A search among crystals of space group Pmma for a chosen linear thermal expansion coefficient at 300 K

I sought, among 12 crystals of space group Pmma, a crystal with a linear thermal expansion coefficient at 300 K of 4.06 ×10⁻⁶/K within 0.70 ×10⁻⁶/K. The linear thermal expansion coefficient at 300 K was computed with PBEsol in VASP, one candidate at a time. Earlier calculations provide the Debye temperature of every candidate, and I collect them here.

\begin{tabular}{lr}
\hline
candidate & elastic Debye temperature (K) \\
\hline
PtRe & 357.09 \\
NbPt & 375.60 \\
VPt & 413.07 \\
SiGe & 450.27 \\
MgCd & 243.31 \\
ScTi & 385.20 \\
PtW & 377.03 \\
TaPt & 328.23 \\
IrMo & 465.43 \\
OsRe & 463.19 \\
IrW & 420.12 \\
CdAu & 161.54 \\
\hline
\end{tabular}

Earlier results for crystals of space group Pmma show that those with a higher Debye temperature mostly have a smaller linear thermal expansion coefficient at 300 K. I use this to guide the choice of the next candidate.

A first calculation, for NbPt, gives 7.55 ×10⁻⁶/K. Since the value exceeds the target, the next candidate should have a higher Debye temperature. I chose IrW (420.12 K) and obtained 5.48 ×10⁻⁶/K. The straight line through the previous two points meets the target at a Debye temperature near 450.66 K. I chose SiGe, at 450.27 K, as the nearest remaining candidate and found 4.01 ×10⁻⁶/K. With this, I have found the crystal sought. The search took three runs.